Among 12 crystals of space group P4/mmm that contain iron, one with a net spin moment per atom of 1.255 μB is sought, within 0.050 μB. The net spin moment per atom comes from WC runs in FLEUR MaX-R8.1, one candidate after the other. Before these calculations, each structure was relaxed with PBEsol.

Earlier calculations give the density of states near the Fermi level of each candidate:

| candidate | DOS within 0.2 eV of the Fermi level (states/eV per atom) |
|---|---|
| Zn2CrFe | 0.76 |
| MnFe3 | 1.02 |
| FeCo2Pt | 1.03 |
| Fe4CoNi2Pt | 0.94 |
| Fe5Ni3Pt2 | 0.71 |
| MnFeNiPt | 1.18 |
| Zn2FeW | 0.49 |
| SrFeCO2 | 0.36 |
| NbZn2Fe | 0.55 |
| SrFeO2 | 0.48 |
| FeCuPt2 | 0.75 |
| FeNi6Pt | 1.23 |

In earlier results for crystals of space group P4/mmm that contain iron, density of states near the Fermi level and net spin moment per atom mostly rise together. A candidate with a higher density of states near the Fermi level is therefore expected to have a larger net spin moment per atom.

1. The search starts with NbZn2Fe, which gives 0.597 μB.
2. The last result is too low. A higher density of states near the Fermi level points to Fe4CoNi2Pt (0.94 states/eV per atom), which gives 1.648 μB.
3. A linear estimate from the last two results gives a density of states near the Fermi level of about 0.79 states/eV per atom. The closest remaining candidate is Zn2CrFe, with 0.76 states/eV per atom. It gives 1.254 μB.

The search ends at Zn2CrFe: 1.254 μB, after three runs.